**Finding a target volume per atom for GaAlP2 (P3m1) by varying the biaxial strain in the (0001) plane**

At which biaxial strain in the (0001) plane does the volume per atom of GaAlP2 (P3m1) reach 19.6 Å³, within 0.1 Å³? We answer this with calculations using LDA in CP2K. Runs are available at -2, -1, 0, +1 and +2 % and at no other settings.

We start at 0 % and get 19.9 Å³. The result is too high, and stretching a crystal usually gives it more volume. Following that, we choose -1 % for the next run and obtain 19.6 Å³. That is within the tolerance, and no further runs are needed.